Films that contain bromine screened by electron affinity

The question is which of 13 films that contain bromine reaches an electron affinity of 2.00 eV to within 0.09 eV. Candidates are calculated one after another with PBE in VASP.

Earlier calculations give the following values of band gap for the candidates.

```
candidate        crystal structure    film  band gap (eV)
Cd3Br4F2(100)               I4/mmm  12.2 Å           1.76
RbBr(110)                rock salt   7.4 Å           3.47
CsCdBr3(10-10)            P6_3/mmc  20.5 Å           2.99
ZnHgBiBr(11-20)               P3m1   7.0 Å           0.66
Li3AgBrCl3(100)               I4mm   7.8 Å           2.77
CsTlBrCl(110)                 P4mm  10.3 Å           3.19
Ag2BrCl(11-20)                R-3m   4.1 Å           2.86
NaBr(110)                rock salt  10.6 Å           3.55
Cd2AsBr(11-20)                P3m1   4.5 Å           1.82
CsKBr2(11-20)                 R-3m   7.5 Å           3.52
Mg2PBr(11-20)                  R3m  16.9 Å           0.84
RbMnBr3(10-10)            P6_3/mmc  19.8 Å           1.21
Li2AgBr3(010)                 C2/m  18.0 Å           2.45
```

For films that contain bromine, previous results show that the electron affinity is mostly smaller where the band gap is larger. The next candidate is chosen with this in mind.

First to be calculated is CsCdBr3(10-10), with 2.86 eV. Above target. Next: CsKBr2(11-20), larger band gap (3.52 eV). Result: 1.70 eV. Linear estimate from the last two results: a band gap of about 3.38 eV. The closest candidate left is RbBr(110), at 3.47 eV, which gives 1.82 eV. This is too low, so a crystal with a smaller band gap is taken next: CsTlBrCl(110), with 3.19 eV. It gives 2.02 eV. The search stops at CsTlBrCl(110), whose result of 2.02 eV meets the target. Total: four runs.